## Picking a crystal from crystals of space group C2/m by its Fermi velocity

The task is to pick out, among 11 crystals of space group C2/m, one with a Fermi velocity of 4.0 ×10⁵ m/s, within 0.3 ×10⁵ m/s. Each candidate is calculated in turn with PBEsol in GPAW.

The table below gathers the volume per atom of each candidate, taken from earlier calculations.

```
candidate  volume per atom (Å³)
Pd2RhIr                   14.15
Cu2AgPt                   13.88
CoNi3                     10.44
Mn2CoIr                   11.35
TaNbRe2                   15.86
AlCo2Ni                   11.06
Al3Ir                     14.52
InPb                      27.62
TiAl                      15.88
GaPb                      24.00
AlPb                      23.84
```

The choice is guided by a trend seen in earlier results for crystals of space group C2/m: those with a larger volume per atom mostly have a higher Fermi velocity as well.

To start with, CoNi3 is calculated and gives 2.6 ×10⁵ m/s. Being too low, the result points towards a larger volume per atom, so Cu2AgPt is tried next. Its volume per atom is 13.88 Å³, and it yields 7.1 ×10⁵ m/s. On a linear estimate from the last two results, the target lies at a volume per atom near 11.51 Å³. Mn2CoIr, with 11.35 Å³, is the closest of the remaining crystals and gives 2.8 ×10⁵ m/s. After three runs, the search ends without a match. Judging by the results gathered so far and the rule that steered the search, the crystal we are looking for should have its volume per atom somewhere between 11.35 Å³ and 13.88 Å³, yet none of the candidates still untried falls in that window. The nearest result came from Mn2CoIr, at 2.8 ×10⁵ m/s.